I wanted to find the strain along [1-100] under uniaxial stress at which the transverse strain of WSeS (P-3m1) reaches -0.27 %, within 0.04 %, using PBE+D3(BJ) calculations in VASP. Calculations can be carried out at -2.4, -1.2, +1.2 and +2.4 % and at no other setting.

I began with a run at +2.4 %, which gave -0.39 %. The last value was too low. Because a crystal that is stretched in one direction usually shrinks across it, I chose +1.2 % for the next run, and it gave -0.20 %. I found no setting that gives -0.27 % within the tolerance. The settings +1.2 % and +2.4 % are adjacent, and their results lie on either side of the target without reaching it. Of the two, +1.2 % comes closest with -0.20 %. Interpolating linearly, the target would be reached at about +1.6 %.